Which of the crystals that contain cadmium has the wanted minimum direct gap?

The question here is which of 10 crystals that contain cadmium reaches a minimum direct gap of 1.030 eV, give or take 0.080 eV. We calculated the minimum direct gap one candidate at a time, using r2SCAN in VASP. All crystal structures come from an earlier relaxation with PBEsol.

The table below lists the mean atomic mass of each candidate, which we already know.

\begin{tabular}{lrr}
\hline
candidate & structure & mean atomic mass (u) \\
\hline
BeCd4Te3Se2 & Imm2 & 100 \\
HgCdTe2 & R3m & 142 \\
CaCdF4 & Cmmm & 38 \\
Cd3Te2Se & P6\_3mc & 112 \\
GaInCdO4 & R3m & 52 \\
MgZn2CdTe4 & Cm & 97 \\
Cd6Te3Se2S & Pm & 104 \\
Li2CdGeO4 & C2/m & 33 \\
ZnCdSe2 & P3m1 & 84 \\
Mg2CdO3 & P6\_3mc & 35 \\
\hline
\end{tabular}

Previous results for crystals that contain cadmium suggest that the mean atomic mass and the minimum direct gap tend to move in opposite directions: a higher mean atomic mass mostly means a smaller minimum direct gap. We let this guide our choice. First we calculated Cd3Te2Se: 0.838 eV. This is too low, so next we tried a crystal with a lower mean atomic mass: Cd6Te3Se2S, whose mean atomic mass is 104 u. It gives 0.939 eV. A linear estimate based on the last two results gives a mean atomic mass of about 97 u. Of the remaining crystals, MgZn2CdTe4 is closest at 97 u, and its result is 1.793 eV. From a straight line through the last two results, the target lies at a mean atomic mass of about 103 u. The nearest candidate left is BeCd4Te3Se2, with 100 u, giving 1.196 eV. We made four runs in total and did not find the crystal we were after. From what we have seen so far, and following the rule that guided the search, its mean atomic mass should be somewhere between 100 u and 104 u. Unfortunately, no candidate we have not tried yet lies between those two values. The best we managed was 0.939 eV, for Cd6Te3Se2S.